We want to find, among 13 crystals that contain boron, a crystal with a shear modulus of 27 GPa, allowing 3 GPa either way. The shear modulus is calculated for one candidate after another with PET-OMat-S+D3(BJ) in UPET. Earlier calculations give the volume per atom for every candidate, as shown in the following table.

```
candidate    structure  volume per atom (Å³)
AlB3P2N2          Imm2                13.801
LiBS2            I-42d                14.241
In3BN4          Cmc2_1                12.419
B2PN                Cm                 9.504
In4BSb3As2          Cm                28.403
BN            wurtzite                 5.872
InB5N6           P-62m                 9.868
Al2Ga2BP5          R3m                18.439
InBN2            P-4m2                10.006
GaBAsN            Amm2                16.528
Ga2B2Sb2AsP         Pm                19.713
GaIn2B3P3N3       P31m                13.049
InBSbP            P3m1                21.555
```

Earlier results tell us something helpful about crystals that contain boron: those with a larger volume per atom mostly have a lower shear modulus. We let this guide the search. Starting with AlB3P2N2, we get a shear modulus of 31 GPa. The result is above the target. Following the rule of thumb, we move to a larger volume per atom and choose GaBAsN (16.528 Å³), which gives 27 GPa. We are now close enough to the target of 27 GPa, and this crystal is the one we wanted.